# Tuning the volume per atom of Ga4InP5 (R3m) by pressure

The aim is to find the pressure at which Ga4InP5 (R3m) has a volume per atom of 21.306 Å³ to within 0.020 Å³. Each run is a CHGNet 0.3.0 calculation in the chgnet package. No settings other than 0, 0.5, 1 and 1.5 GPa can be run.

A first calculation at 0 GPa returns 21.694 Å³.

The search moves to 1 GPa, because the value is too high and pressure lowers the volume per atom. The result there is 21.446 Å³.

A straight line through the two latest results crosses the target at roughly 1.56 GPa. With 1.5 GPa as the nearest available setting, the run gives 21.309 Å³.

This is within the tolerance, so the search ends after three runs.

Table of all runs in chronological order:

```
pressure (GPa)  volume per atom (Å³)
0                             21.694
1                             21.446
1.5                           21.309
```